Search over strain along [010] under uniaxial stress for a target minimum direct gap of HfGe3O8 (Immm)

The target was a minimum direct gap of 1.72 eV, within 0.01 eV, for HfGe3O8 (Immm), to be reached by choosing the strain along [010] under uniaxial stress. The calculations were done with PBE in Quantum ESPRESSO 7.5. All crystal structures came from an earlier relaxation with PBEsol. Only -1.5, -0.75, 0, +0.75 and +1.5 % were available as settings for the runs.

A first run was made at +0.75 %, giving 1.67 eV.

Since the result was too low and a single run did not show the direction, +1.5 % was tried next. The value there was 1.63 eV.

A linear estimate from the last two runs put the target at about -0.19 %, so the next run was at 0 %, the closest setting available. It gave 1.71 eV.

The result matched the target of 1.72 eV within the tolerance, and no further runs were made.

All runs described above are listed below in the order in which they were carried out.

\begin{tabular}{lr}
\hline
strain (\%) & minimum direct gap (eV) \\
\hline
0.75 & 1.67 \\
1.5 & 1.63 \\
0 & 1.71 \\
\hline
\end{tabular}